**Search over pressure for a chosen change in volume per atom of GeSn5C4 (R3m)**

I want to know at which pressure the change in volume per atom of GeSn5C4 (R3m) reaches -13.5 %, within 0.4 %. I answer this with LDA calculations in CP2K 2026.2. The available runs cover 5, 10, 15 and 20 GPa and nothing in between.

I start at 5 GPa and get -5.5 %. My first run used a setting at one end of the available range, and the value came out too high. That left only the settings on one side. I ran 15 GPa next, and it gave -11.5 %. The linear estimate from the last two points is 18.3 GPa. I take 20 GPa as the nearest available setting. It gives -13.8 %. That is close enough, so no further runs were needed.